Which of 13 crystals that contain titanium has a density of 6.7 g/cm³, within 0.2 g/cm³? We calculate the density one candidate at a time with r2SCAN in VASP.

We start from the mean atomic mass of each candidate, already available and shown below.

```
candidate              mean atomic mass (u)
TiGe2O6 (C2/c)                        32.12
HfTi2WO8 (C2/m)                       48.84
TiNb2SiC4 (P3m1)                      38.73
Zr3TiN4 (Pm-3m)                       47.20
HfTiCN (P3m1)                         63.09
TiNbAl6 (C2/m)                        37.83
Li8TiSnO8 (Amm2)                      19.45
HfTiVN3 (P-3m1)                       53.22
TiNiSb (half-Heusler)                 76.11
Ti2Ta5SiC6 (R3m)                      78.62
TiTaNbC3 (Pm)                         59.63
HfTiTa2Si8 (Pm)                       67.74
TiTaW2Si4 (Pmm2)                      88.60
```

For crystals that contain titanium, earlier results link a higher mean atomic mass to a higher density in most cases. Candidates are picked with this in mind.

1. First, TiGe2O6: the result is 4.1 g/cm³.
2. This is too low, so the next candidate has a higher mean atomic mass: HfTi2WO8, with 48.84 u. It gives 7.2 g/cm³.
3. A linear estimate from the last two results gives a mean atomic mass of about 46.14 u. The closest remaining candidate is Zr3TiN4, at 47.20 u, which yields 6.8 g/cm³.

With this, the crystal that was looked for is found.